This search looks for the share of N replaced by O at which Si3Ge3N8 (P-6) has a distance to the site's neighbours of 1.8360 Å, within 0.0050 Å. Each run uses PBEsol in GPAW. Runs are available only at 0, 4.17, 6.25 and 12.5 %.

Starting at 4.17 %, the calculation gives 1.9204 Å. This is above the target. A second run at 12.5 % is needed to see the trend. It gives 1.9381 Å.

The direction was wrong. At 0 %, on the other side, the result is 1.8393 Å. The target of 1.8360 Å is reached within the tolerance. The search ends here after three runs.